# Locating a prescribed electron affinity among single layers

Question: which of the 14 single layers has an electron affinity of 5.77 eV, within 0.10 eV? The electron affinity is calculated with LAK in VASP, one candidate at a time. Structures: relaxed with PBE before these calculations. The table lists the band gap of each candidate as obtained in earlier calculations.

| candidate | band gap (eV) |
|---|---|
| ZrSnS4 | 0.93 |
| InSe | 2.07 |
| MoS3 | 1.42 |
| AlSe | 2.65 |
| Bi2Sb2TeSe5 | 1.08 |
| AsI3 | 2.50 |
| TiSn2S6 | 1.15 |
| BiI3 | 3.02 |
| BN | 5.06 |
| YI3 | 3.65 |
| ZrHf2TiS8 | 1.14 |
| ZnS | 3.31 |
| Zr2Se3S | 1.02 |
| SbI3 | 2.51 |

In earlier results for single layers, the electron affinity is mostly smaller where the band gap is larger. This is used to select among the candidates. The first candidate is ZnS. Its electron affinity: 3.00 eV. Below the target, so the choice moves to a smaller band gap. ZrSnS4 (0.93 eV) gives 6.17 eV. The linear estimate for the band gap is about 1.23 eV, and of the remaining candidates TiSn2S6 comes nearest, with 1.15 eV. It gives 5.79 eV. The target is 5.77 eV, and this crystal meets it. Total: three runs.